Which of 8 crystals of space group I-4m2 has an elastic constant C13 of 39.3 GPa, within 1.0 GPa? The elastic constant C13 is calculated with HSE06 in the unnamed code, one candidate at a time. Here is the formation energy for each candidate, taken from earlier calculations.

```
candidate  formation energy (eV/atom)
SrCuAuGe2                      -0.430
BaMgSi3                        -0.137
SrCuAgGe2                      -0.331
BaMgAl3                        -0.236
Ga2CuPS2                       -0.645
BaMgGa3                        -0.429
SrCuPdGe2                      -0.574
SrZnCuGe2                      -0.405
```

Previous results for crystals of space group I-4m2 point to a simple pattern. Where the formation energy is higher, the elastic constant C13 is mostly lower, and the search follows that.

We start with BaMgAl3. Its elastic constant C13 comes out at 28.8 GPa. The result is below the target. Moving to a lower formation energy, we try SrZnCuGe2 (-0.405 eV/atom), which gives 39.6 GPa. That matches 39.3 GPa closely enough, so this crystal is the one.